I looked among 11 crystals that contain cadmium for a shear modulus of 55.39 GPa, within 1.00 GPa. The shear modulus was calculated for one candidate after another, with SevenNet-l3i5 in SevenNet. The table below lists the formation energy of each candidate, taken from earlier calculations.

| candidate | formation energy (eV/atom) |
|---|---|
| AlTlCdTe4 (I-4) | -0.3493 |
| Cd2TeS (P4/mmm) | -0.3344 |
| Zn2Cd2Se3S (Pm) | -0.6607 |
| AlInCdO4 (Imma) | -1.9172 |
| MgZn7Cd2Te10 (Pm) | -0.5102 |
| Mg2Zn5CdO8 (Pm) | -1.6590 |
| Rb2Cd8As3P3 (P2/m) | -0.2229 |
| AlCdSbSe (R3m) | -0.4363 |
| Cd2AuPtGe2 (R-3m) | -0.2299 |
| Zn2Cd2SeS3 (P3m1) | -0.6670 |
| Cd4CCl4 (I4/mmm) | -0.3396 |

I relied on a trend seen in earlier results for crystals that contain cadmium: where the formation energy is higher, the shear modulus mostly falls. The first candidate is Cd4CCl4, and its shear modulus comes out as 9.75 GPa. Since the result is too low, the next candidate has a lower formation energy. I chose AlInCdO4 (-1.9172 eV/atom), which gives 56.07 GPa. I therefore take this crystal as the answer to the search, after two runs in total.